The aim is to find, among 11 crystals that contain lead, a crystal whose formation energy comes to −1.2582 eV/atom within 0.1000 eV/atom. The formation energy of one candidate at a time is calculated with PBE in the unnamed code.

The table below shows the mean nearest-neighbour distance of every candidate, as known from earlier calculations.

| candidate | structure | mean nearest-neighbour distance (Å) |
|---|---|---|
| MgPbS2 | I4/mcm | 2.664 |
| Ge3PbTeSe3 | Cm | 2.711 |
| Cd4Pb2TeS5 | P3m1 | 2.665 |
| Si2Ge4SnPb | Pm | 2.501 |
| Zr2TiPb3O9 | Amm2 | 2.072 |
| ZnPb3 | I4/mmm | 3.417 |
| MgCuPb2O4 | P4/mmm | 2.068 |
| ZrHf2Pb3O9 | P-3m1 | 2.232 |
| LiOsPb2O6 | Fm-3m | 2.098 |
| ZnPb2Se2S | I-4m2 | 2.698 |
| Y2InPb5 | I4/mmm | 3.420 |

The choice of candidates followed a trend seen in earlier results for crystals that contain lead, where a larger mean nearest-neighbour distance mostly comes with a higher formation energy.

A first calculation, for Ge3PbTeSe3, returns −0.2245 eV/atom.

That result is too high, so the next candidate is a crystal with a smaller mean nearest-neighbour distance: LiOsPb2O6, whose mean nearest-neighbour distance is 2.098 Å. It gives −1.2206 eV/atom.

That result matches the target of −1.2582 eV/atom, so this crystal is the one that was sought.